Which of 13 crystals that contain gallium has a band gap of 6.8 eV, within 0.1 eV? The band gap is calculated for one candidate at a time with GLLB-SC in GPAW. The crystal structures were relaxed beforehand with PBE. The table lists the known mean atomic mass of every candidate.

```
candidate,mean atomic mass (u)
GaBSbP (I2_12_12_1),58.3
GaAlSb2 (Pmc2_1),85.1
GaCuAsBr (R3m),72.0
GaIn2P3 (I-4m2),65.4
Y2GaInN4 (P-42m),52.3
K2Li3GaO4 (P2_1/c),23.3
Ga2O3 (R-3),37.5
Al3Ga2As5 (Imm2),59.5
GaP (R-3m),50.3
AlGa2N3 (Imm2),34.7
GaIn2AsP2 (Imm2),72.7
Ga2O3 (C2/m),37.5
AlGa2N3 (I-4m2),34.7
```

The choice is guided by earlier results for crystals that contain gallium, in which the band gap is mostly smaller where the mean atomic mass is higher. Calculation begins with GaCuAsBr, whose band gap is 1.1 eV. To raise the result, K2Li3GaO4, with a lower mean atomic mass of 23.3 u, is calculated next: 6.8 eV. The search ends here, as this crystal fulfils the requirement.